Which of 8 crystals of space group R3 that contain oxygen has a band gap of 2.6 eV, within 0.1 eV? Candidates are calculated one at a time with vdW-DF-C09 in SIESTA.

The table below gives the formation energy of each candidate. All values come from earlier calculations.

| candidate | formation energy (eV/atom) |
|---|---|
| V2CuHO6 | -1.9037 |
| Li2TaSbO6 | -2.3257 |
| V2AgHO6 | -1.8399 |
| Na2TaNbO6 | -2.9045 |
| NaV2HO6 | -2.1723 |
| LaYScAlO6 | -3.7358 |
| LaLuAl2O6 | -3.5813 |
| KV2HO6 | -2.2029 |

The choice of candidates is guided by earlier results for crystals of space group R3 that contain oxygen. In these, the band gap is mostly smaller when the formation energy is higher.

The search starts with V2AgHO6, which gives 1.1 eV. Since the value is too low, Na2TaNbO6 is taken next for its lower formation energy of -2.9045 eV/atom. The result is 2.5 eV. This value is within the tolerance. The search ends with this crystal, after two runs.